## Minimum optical phonon frequency target across crystals with the wurtzite structure

Target: minimum optical phonon frequency of 68.7 cm⁻¹, tolerance 2.0 cm⁻¹, among 8 crystals with the wurtzite structure. Minimum optical phonon frequency is computed per candidate, using SevenNet-0 in SevenNet.

For each candidate, volume per atom is already known from earlier calculations:

```
candidate  volume per atom (Å³)
ZnSe                       23.7
InC                        17.5
HgSe                       30.9
MnO                        14.1
InP                        26.4
AlAs                       23.6
CdSe                       30.0
MgSe                       27.0
```

Among crystals with the wurtzite structure, earlier results link a larger volume per atom to a lower minimum optical phonon frequency in most cases. The search uses this to pick the next candidate.

First candidate: AlAs. Minimum optical phonon frequency: 83.0 cm⁻¹.

This is too high, so a crystal with a larger volume per atom comes next: MgSe, whose volume per atom is 27.0 Å³. It gives 65.0 cm⁻¹.

A straight line through the last two results puts the target at a volume per atom of about 26.3 Å³. Closest remaining: InP (26.4 Å³), giving 70.0 cm⁻¹.

This crystal meets the target within tolerance. The search stops here.